## Selecting from crystals that contain antimony by mean nearest-neighbour distance

Here we search 12 crystals that contain antimony for a mean nearest-neighbour distance of 2.98 Å within 0.03 Å. We run SevenNet-0 calculations in SevenNet, one candidate after the other. We do know one thing in advance: the mean atomic mass of each candidate, listed below.

```
candidate     structure  mean atomic mass (u)
SbO2             rutile                    51
MnPd2Sb         Heusler                    97
AlGa2Sb3           P3m1                    89
AlGaBiSb           Pmm2                   107
ZrHf2Ta3Sb2          Pm                   154
Gd2AuSb4          P-4m2                   143
GaInSbAs            R3m                    95
KSbF6             Fm-3m                    34
LuSbAs               C2                   124
Al4B4Sb2As5P         P1                    50
Ga5Sb2As2P          R3m                    77
La4Sb2BrClF4       Pmm2                    83
```

Earlier results for crystals that contain antimony show that those with a higher mean atomic mass mostly have a larger mean nearest-neighbour distance. We use this to guide the choice.

Our first calculation is for AlGa2Sb3, with a result of 2.69 Å. The result is below the target, so the next candidate should have a higher mean atomic mass. We take LuSbAs, whose mean atomic mass is 124 u, and get 2.82 Å. Since we are below the target, we move to a higher mean atomic mass. The candidate is Gd2AuSb4 (143 u), and it gives 2.98 Å. So this crystal fits the target within the tolerance, and we stop here.